### Search for a specified Debye temperature among crystals of space group I-4m2

The task is to identify which of 9 crystals of space group I-4m2 has a Debye temperature of 238.25 K, within 6.00 K. The Debye temperature is calculated for one candidate at a time with PBEsol in the unnamed plane-wave code. For all candidates, the mean atomic mass is available in advance, as given in the following table.

| candidate | mean atomic mass (u) |
|---|---|
| TiVO4 | 27 |
| Al2CuAsTe2 | 75 |
| Zn3Te2Se | 88 |
| In3SbP2 | 88 |
| TiAl2Ir | 74 |
| Hg5Se2S3 | 126 |
| Ga2InAs3 | 80 |
| Be4CdTe5 | 79 |
| TaAl2Ru | 84 |

For crystals of space group I-4m2, earlier results indicate that the Debye temperature is mostly lower where the mean atomic mass is higher. This trend is used to select the next candidate.

A first calculation, for Be4CdTe5, gives 276.56 K.

With the result too high, a candidate with a higher mean atomic mass is selected, namely Zn3Te2Se at 88 u. It yields 237.54 K.

This is the crystal that was sought, and the search ends.